The target is a density of 3.94 g/cm³ for ZnS (P6_3mc), with a tolerance of 0.01 g/cm³. Runs with PET-OMat-S in UPET 0.3.1 are made at different values of the biaxial strain in the (0001) plane until it is met. Runs can be carried out at 0, +1, +2 and +3 %, and at no other setting.

At 0 %, the first calculation gives 4.00 g/cm³. The value so far is too high. It is known that stretching a crystal usually lowers its density. The next run therefore uses +2 %, which gives 3.89 g/cm³. Drawing a straight line through the two latest points places the target near +1.1 %. The run is made at +1 %, the nearest available setting, and gives 3.95 g/cm³. This lies within the tolerance of the target, and the search ends.

The table below lists all runs described above. They appear in the order in which they were made.

| strain (%) | density (g/cm³) |
|---|---|
| 0 | 4.00 |
| 2 | 3.89 |
| 1 | 3.95 |